We ask at which pressure the change in volume per atom of Sr2CaMoO6 (Fm-3m) reaches -1.679 %, within 0.200 %, and answer with CHGNet 0.3.0 calculations in the chgnet package. Runs are available at 2, 4, 6 and 8 GPa and at no other setting, so the answer must be one of these.

We start with 6 GPa and obtain -4.542 %. The value lies below the target. A single run gives no direction, so we add a second run at 8 GPa, which gives -5.937 %. A straight line through the last two runs reaches the target at about 1.9 GPa. The nearest available setting is 2 GPa, which gives -1.714 %. The run at 2 GPa yields -1.714 % and so meets the target of -1.679 %.